A search for a target lattice parameter c of CoCu2Ag3 (P4mm) by adjusting the pressure

For CoCu2Ag3 (P4mm), the pressure is varied until the lattice parameter c reaches 10.900 Å within 0.007 Å, with each run calculated by EAM in LAMMPS. At settings other than 0, 1.5, 3 and 4.5 GPa, no runs could be done.

At 0 GPa, the first calculation gives 10.915 Å. Up to this point the value was too high. It is known that pressure usually shortens the lattice parameters, so the search moved to 1.5 GPa and obtained 10.879 Å. The neighbouring settings 0 GPa and 1.5 GPa gave results on either side of 10.900 Å, but neither came within the tolerance. The closer of the two was 0 GPa, with 10.915 Å. A straight line between the two results reaches 10.900 Å at about 0.6 GPa.